Picking out one of the crystals that contain lanthanum by its effective hole mass

Among 8 crystals that contain lanthanum, I'm looking for one whose effective hole mass comes to 1.373 mₑ, within 0.050 mₑ. Method: HSE06 in VASP, one candidate per run.

From earlier calculations, the band gap of each candidate is already known:

| candidate | band gap (eV) |
|---|---|
| LaYAl2O6 (P4/mmm) | 4.6 |
| La2MgTiO6 (R-3) | 5.0 |
| La2ScAlO6 (C2/m) | 5.5 |
| La2TaNbS8 (C2) | 1.3 |
| LaCuO2 (R-3m) | 3.9 |
| La2MgSiO6 (R-3) | 5.6 |
| La2MgHfO6 (R-3) | 6.4 |
| LaBiTeO2 (I4mm) | 1.4 |

Among crystals that contain lanthanum, a larger band gap has mostly gone with a larger effective hole mass in earlier results, so the search uses that as a guide.

1. First candidate: La2MgTiO6. Its effective hole mass comes out at 1.046 mₑ.
2. That's too low, so next is a crystal with a larger band gap: La2ScAlO6, at 5.5 eV. It gives 1.393 mₑ.

That is the one. Finished after two runs.